This section describes a search for the biaxial strain in the (001) plane that brings the volume per atom of Si2N2O (Cmc2_1) to 12.276 Å³, within a tolerance of 0.020 Å³. All runs used PBE in VASP 6.6.1. Runs could be performed only at -0.5, 0, +0.5 and +1 %.

At 0 %, the first calculation yields 12.175 Å³.

Our value is too low. We know that stretching a crystal usually gives it more volume, so the next setting to try is +0.5 %, and it yields 12.279 Å³. With this, the target of 12.276 Å³ is met within the tolerance, and the search is finished after two runs.